To see at which pressure Cs2CdSnBr5Cl (Amm2) attains a band gap of 0.46 eV, within 0.02 eV, we run a sequence of calculations with MS2 in GPAW. For the structures themselves we relied on a previous relaxation with PBEsol. We should keep in mind that runs can only be made at the following settings: 0, 2, 4 and 6 GPa.

We begin at 0 GPa and obtain 0.70 eV. With the first run at one end of the range and its value too high, there is only one direction left to search. 2 GPa comes next and yields 0.46 eV. With this the target of 0.46 eV is reached within the tolerance, and the search ends after two runs.